Which of 8 crystals of three elements has a density of 3.87 g/cm³, within 0.20 g/cm³? The density is calculated with MACE-MPA-0 in MACE, one candidate at a time.

The mean atomic mass is already known for every candidate, as listed below.

\begin{tabular}{lrr}
\hline
candidate & structure & mean atomic mass (u) \\
\hline
SiGe6O8 & F-43m & 39.46 \\
AlGa4Sb5 & I-4 & 91.47 \\
LiGaO2 & P6\_3/mmc & 27.17 \\
NiPdAs & P-62m & 80.01 \\
SrRu2As2 & I4/mmm & 87.92 \\
ZnCo2Sn & P4/mmm & 75.49 \\
Ba4MgO5 & I4/m & 65.36 \\
FeMoSi2 & P2\_1 & 51.99 \\
\hline
\end{tabular}

Earlier calculations on crystals of three elements show that the density mostly increases with the mean atomic mass. This rule, which we apply only to crystals of three elements, guides the choice.

For the first candidate, NiPdAs, we obtain a density of 9.29 g/cm³.

Too high. We therefore choose LiGaO2, whose mean atomic mass is lower (27.17 u), and find 4.00 g/cm³.

This crystal meets the requirement, and we stop here after two runs.